We seek, among 10 crystals of space group C222, one whose mean nearest-neighbour distance is 1.980 Å within 0.040 Å, calculating the mean nearest-neighbour distance of one candidate at a time with optB88-vdW in CP2K.

Already available for all candidates is the mean atomic mass:

```json
[
  {"candidate": "ZrTi2TaSi4Ge4", "mean atomic mass (u)": 64.2},
  {"candidate": "ZrTi3O8", "mean atomic mass (u)": 30.2},
  {"candidate": "Ta2NbGe6", "mean atomic mass (u)": 99.0},
  {"candidate": "TiSi2O6", "mean atomic mass (u)": 22.2},
  {"candidate": "Si2SnO6", "mean atomic mass (u)": 30.1},
  {"candidate": "Ti3GeO8", "mean atomic mass (u)": 28.7},
  {"candidate": "Si2GeO6", "mean atomic mass (u)": 25.0},
  {"candidate": "HfTi3O8", "mean atomic mass (u)": 37.5},
  {"candidate": "W2MoSi6", "mean atomic mass (u)": 70.2},
  {"candidate": "TaNb2Ge6", "mean atomic mass (u)": 89.2}
]
```

Among crystals of space group C222, a higher mean atomic mass has mostly gone with a larger mean nearest-neighbour distance in earlier results. The choice of candidate follows this trend.

1. The first candidate is Ti3GeO8. Its mean nearest-neighbour distance: 1.928 Å.
2. The result falls short of the target. Next: ZrTi3O8, whose mean atomic mass is higher (30.2 u). Result: 1.954 Å.

The result matches the target 1.980 Å, so this is the crystal looked for. The search stops after two runs.